Which of 8 crystals of four elements has a density of 7.040 g/cm³, within 0.200 g/cm³? We calculate the density for one candidate at a time, with r2SCAN in VASP 6.6.1.

For each candidate, the table shows its known mean atomic mass.

| candidate | structure | mean atomic mass (u) |
|---|---|---|
| In4NiAg6Au | Cm | 113.5 |
| KLaZr2O6 | I-42m | 45.6 |
| Al8GaInP10 | Pm | 35.5 |
| ZrHf2Pb3O9 | Cm | 80.9 |
| SrTi3Pb2O9 | Amm2 | 52.6 |
| CsKNa2Au4 | Pmmm | 125.7 |
| TaCuBr2F | Pmmm | 84.7 |
| K4Mg3NiF12 | Im-3m | 25.8 |

Earlier results give a useful hint, at least for crystals of four elements. The mean atomic masses and densities mostly move together. So a candidate with a higher mean atomic mass likely has a higher density. First up is ZrHf2Pb3O9, with a density of 9.334 g/cm³. That is too high. So the next crystal should have a lower mean atomic mass. We pick KLaZr2O6, with 45.6 u. It gives 5.455 g/cm³. A straight line through the last two results puts the target at a mean atomic mass of about 60.0 u. Of the crystals left, SrTi3Pb2O9 comes closest, at 52.6 u. It gives 7.076 g/cm³. This is the crystal the search was looking for.